We searched for the biaxial strain in the (001) plane that brings the volume per atom of YSe (rock salt) to 24.838 Å³ within 0.100 Å³, using r2SCAN+SOC in VASP. The calculations are limited to -2.4, -1.2, 0, +1.2 and +2.4 %.

The first run, at 0 %, gives 23.876 Å³. So far the result is too low, and stretching a crystal usually gives it more volume. The search therefore moves to +2.4 %, with 24.887 Å³.

This lies close enough to the target of 24.838 Å³, and the search is complete after two runs. An interpolated setting of about +2.28 % would give exactly 24.838 Å³.